Which of the crystals that contain platinum has the wanted volume per atom

The question is which of 14 crystals that contain platinum reaches a volume per atom of 11.2 Å³ within 0.3 Å³. Each candidate gets its own MACE-MPA-0 calculation in MACE.

The candidates and their mean atomic masses, which are already known:

| candidate | structure | mean atomic mass (u) |
|---|---|---|
| Pt3W | I4/mmm | 192.3 |
| Fe2Ni2PdPt3 | Pmmm | 115.1 |
| YPt5 | P6/mmm | 177.4 |
| PdPtTe2 | P-3m1 | 139.2 |
| La2PtO4 | I4/mmm | 76.7 |
| Fe4Ni3Pt | Cmmm | 74.3 |
| MgPt3O6 | Cmmm | 70.6 |
| PtRhSi | half-Heusler | 108.7 |
| PtRhO4 | Pmmm | 60.3 |
| MnAgPtGe | F-43m | 107.6 |
| Fe5Pt | P-3m1 | 79.1 |
| MgCoPt2O4 | P2/m | 67.2 |
| Li4AlAgPt2 | R-3m | 69.1 |
| FePtIr6 | P4/mmm | 175.5 |

In earlier results for crystals that contain platinum, the mean atomic mass and the volume per atom mostly rise together, with a higher mean atomic mass usually meaning a larger volume per atom. This guides my choice.

The first run, on Pt3W, gives 15.5 Å³. Too high, so I move to a lower mean atomic mass and pick PdPtTe2 (139.2 u). The result is 22.5 Å³. Against the rule of thumb, PdPtTe2 takes the value further from the target. So the mean atomic mass is not the only factor, and the search continues. To bring the value down I go to a lower mean atomic mass: MgCoPt2O4 at 67.2 u gives 11.1 Å³. So this is the one, found after three runs.